I looked for a formation energy of −2.66 eV/atom, within 0.05 eV/atom, among 9 crystals that contain bismuth. Each candidate was calculated in turn, using PET-MAD-S 1.6+D3(BJ) in UPET 0.3.1.

From earlier calculations, the candidates have the following mean nearest-neighbour distances.

| candidate | structure | mean nearest-neighbour distance (Å) |
|---|---|---|
| Bi4Sb4TeSe6S5 | Pm | 2.77 |
| LiBiF4 | R-3m | 2.19 |
| BiSb3Te2Se4 | Cm | 2.85 |
| Bi4Te3Se3 | C2/m | 2.95 |
| Bi2Sb2Te5Se | Cm | 2.97 |
| KBiS2 | R-3m | 2.93 |
| Li2YBiS4 | C2/m | 2.71 |
| Bi2S3 | Pnnm | 2.62 |
| BiSb3Te5Se | R3m | 3.00 |

Earlier results for crystals that contain bismuth show that those with a larger mean nearest-neighbour distance mostly have a higher formation energy. I used that to pick the next candidate. First up was BiSb3Te2Se4. The result was −0.25 eV/atom. The value was too high, so the next candidate needed a smaller mean nearest-neighbour distance. LiBiF4 has 2.19 Å. Its result was −2.68 eV/atom. That matches −2.66 eV/atom within the tolerance. This is the one. It took two runs.